For In (I4/mmm), the share of In replaced by Sn is sought at which the volume per atom equals 27.49 Å³ within a tolerance of 0.02 Å³. The volume per atom is calculated with PBE using VASP 6.6.1. Calculations are available only at 0, 25, 50 and 75 %.

The first run, at 25 %, gives 27.71 Å³. The value is too high, and one run alone does not indicate the direction of change. A second run at 75 % is therefore made, giving 27.87 Å³. The previous step proved to be in the wrong direction. The next run is placed on the other side, at 0 %, and returns 27.48 Å³. This lies within the tolerance, and no further runs are required. If interpolated between the runs, a value of exactly 27.49 Å³ is obtained at approximately 1.1 %.